Selection from crystals that contain lanthanum by band gap

Calculations with PBE in Quantum ESPRESSO are performed on one candidate at a time to find which of 8 crystals that contain lanthanum has a band gap of 3.96 eV, within 0.10 eV. The geometries used here had been obtained beforehand by relaxation with PBEsol.

The mean atomic mass is already known for each candidate and is listed in the following table.

```json
[
  {"candidate": "La3YAl4O12", "structure": "Im-3m", "mean atomic mass (u)": 40},
  {"candidate": "La2ScIn9", "structure": "P-3m1", "mean atomic mass (u)": 113},
  {"candidate": "Ba2LaTaO6", "structure": "Fm-3m", "mean atomic mass (u)": 69},
  {"candidate": "LaYAl2O6", "structure": "P4/mmm", "mean atomic mass (u)": 38},
  {"candidate": "LaYH2O4", "structure": "Pm", "mean atomic mass (u)": 37},
  {"candidate": "RbLi4La", "structure": "P6/mmm", "mean atomic mass (u)": 42},
  {"candidate": "CaLaSn5Pb", "structure": "Pmm2", "mean atomic mass (u)": 122},
  {"candidate": "La4Se3", "structure": "R-3m", "mean atomic mass (u)": 113}
]
```

Earlier results indicate that, within crystals that contain lanthanum, the band gap mostly falls as the mean atomic mass rises: those with a higher mean atomic mass have a smaller band gap. The search was directed on this basis. A value of 3.20 eV is found for the first candidate, LaYAl2O6. To raise the result, a crystal with a lower mean atomic mass is selected: LaYH2O4 (37 u). Its calculation yields 4.02 eV. The target of 3.96 eV is reached within the tolerance, and the search was completed after two runs with this crystal.